Search over the pressure for a target mean nearest-neighbour distance in MgZn2SnO4 (C2/m)

Calculations with SevenNet-0 (SevenNet 0.13.0) are used to find the pressure that brings the mean nearest-neighbour distance of MgZn2SnO4 (C2/m) to 2.08 Å, within 0.01 Å. Calculations are available only at the following settings: 0, 4, 8 and 12 GPa.

The first setting, 0 GPa, yields 2.14 Å. The result so far is too high. Given that pressure usually brings the atoms closer together, 8 GPa is chosen next and yields 2.10 Å. A linear fit to the two most recent results places the target near 12.0 GPa. At 12 GPa, the nearest setting available, the result is 2.08 Å. This meets the target of 2.08 Å within tolerance, and the search stops.

All runs described above are listed below in the order performed.

\begin{tabular}{lr}
\hline
pressure (GPa) & mean nearest-neighbour distance (Å) \\
\hline
0 & 2.14 \\
8 & 2.10 \\
12 & 2.08 \\
\hline
\end{tabular}